### Finding a crystal with a target band gap among crystals that contain fluorine

This search asks which of 8 crystals that contain fluorine reaches a band gap of 3.056 eV, with a tolerance of 0.100 eV. The calculations use PBEsol+D3(BJ) in SIESTA and treat the candidates one by one. Earlier calculations have already provided the formation energy for every candidate, as shown in the table below.

```
candidate         structure  formation energy (eV/atom)
CsTlF3                Fm-3m                     -2.4012
CdF2                 rutile                     -2.1633
BaBiS2F              P4/nmm                     -2.0001
LuOF                   R-3m                     -4.0211
CdF2                 P3_121                     -2.0556
KCdF3      cubic perovskite                     -2.5450
RbLaF4                 R-3m                     -3.8759
CsCdCO3F              P-6m2                     -1.8221
```

Earlier work on crystals that contain fluorine shows a trend that helps here, since a higher formation energy tends to come with a smaller band gap. Following this trend, we can pick the next candidate more sensibly. For CsCdCO3F, the first candidate, the result is 1.628 eV. Since the result is too low, the next candidate should have a lower formation energy. CsTlF3, at -2.4012 eV/atom, gives 1.586 eV. With CsTlF3, the value went the wrong way, so the formation energy cannot be the only thing that counts. The search goes on. Since the result is too low, the next candidate should have a lower formation energy. KCdF3, at -2.5450 eV/atom, gives 3.050 eV. This crystal therefore meets the target of 3.056 eV within the tolerance, and the search stops after three runs.